# Search among crystals that contain oxygen for a given Debye temperature

The search covers 10 crystals that contain oxygen and looks for a Debye temperature of 365 K within 20 K. Each candidate is calculated in turn with LDA in SIESTA 5.4.2. From earlier calculations, the candidates have the following values of volume per atom:

```
candidate  structure  volume per atom (Å³)
Sr2VAlO6       Fm-3m                 10.60
Mg3NiO4        Pm-3m                  8.85
MgBeO2          P3m1                  9.22
Mg3ZnO4         Cmmm                  9.20
InSb2BrO4     P4/mmm                 15.33
Zn3CdO4        Pm-3m                 10.30
ZrO2        I4_1/amd                 13.98
BaSrTi2O6      Fm-3m                 11.93
ZnGa4CdO8      F-43m                 10.71
Ba2TaPO6      P4/mmm                 13.06
```

Within crystals that contain oxygen, candidates with a larger volume per atom have mostly shown a lower Debye temperature in earlier results, which directs the selection.

Starting with Sr2VAlO6, the result is 736 K.

Since the value is too high, the next candidate is InSb2BrO4, whose volume per atom is larger (15.33 Å³). Result: 351 K.

This is the crystal being looked for. The search ends after two runs.